Finding the pressure at which Sr2ZrSnO6 (Amm2) reaches a target lattice parameter c

For Sr2ZrSnO6 (Amm2), we look for the pressure that brings the lattice parameter c to 5.85 Å, allowing a deviation of 0.01 Å, and we do so by running SevenNet-l3i5 calculations in SevenNet. We should keep in mind that runs are possible only at 0, 2, 4 and 8 GPa.

The search opens with a run at 0 GPa, which gives 5.90 Å. So far the result is too high. Physics tells us that pressure usually shortens the lattice parameters, and following that hint we move to 4 GPa, where the value comes out at 5.84 Å. Since this is within the tolerance of the target, the search ends at this point.